Calculations with LDA in CP2K were used to find at which biaxial strain in the (0001) plane the band gap of La2TiPbO6 (R-3) came to 2.07 eV, within 0.01 eV. The crystal structures had been relaxed with PBE before these calculations. The settings open to the runs were limited to 0, +1.2, +2.4 and +3.6 %.

The search began at 0 %, which gave 2.11 eV. Because the first run had already used an extreme setting and its value was too high, the search could only move in one direction. The next run used +1.2 %, which gave 2.07 eV. This met the target within the tolerance. In all, two runs were made.